Search over biaxial strain in the (001) plane for a target mean nearest-neighbour distance of YTaO4 (P2/c)

To find the biaxial strain in the (001) plane giving YTaO4 (P2/c) a mean nearest-neighbour distance of 1.9744 Å (tolerance 0.0006 Å), a series of PBEsol calculations was run in VASP 6.6.1. Only the settings -2.25, -1.5, -0.75 and 0 % can be run.

At 0 %, the calculated value is 1.9781 Å. So far the value is too high. It is known that stretching a crystal usually moves its atoms apart. The next setting is therefore -1.5 %, which gives 1.9726 Å. A linear estimate from the last two points puts the target near -1.01 %. The run at -0.75 %, the closest available setting, gives 1.9754 Å. The target of 1.9744 Å falls between the results for -1.5 % and -0.75 %, which are neighbouring settings, but neither result is within the tolerance. No available setting meets the target. The nearest result is 1.9754 Å, from -0.75 %. A straight line between the two results gives 1.9744 Å at about -1.02 %.